The question here is at which pressure the lattice parameter c of Li7AuO4 (R-3m) reaches 14.227 Å, within 0.070 Å, and we answer it with MACE-MPA-0 calculations in MACE 0.3.16. What we have to work with is a fixed set of settings, namely 0, 4, 8 and 16 GPa.

The first run is at 0 GPa, and it comes out at 14.630 Å. What we have so far is too high. Physics helps here: pressure usually shortens the lattice parameters. Following that, the next setting is 8 GPa, and it gives 13.834 Å. Following a straight line through the last two results lands us near 4.1 GPa. Running at the closest setting, 4 GPa, we get 14.199 Å. That is within the tolerance of the target, so the search stops here.

The following table lists each of these runs, from the first one to the last.

```json
[
  {"pressure (GPa)": 0, "c (Å)": 14.630},
  {"pressure (GPa)": 8, "c (Å)": 13.834},
  {"pressure (GPa)": 4, "c (Å)": 14.199}
]
```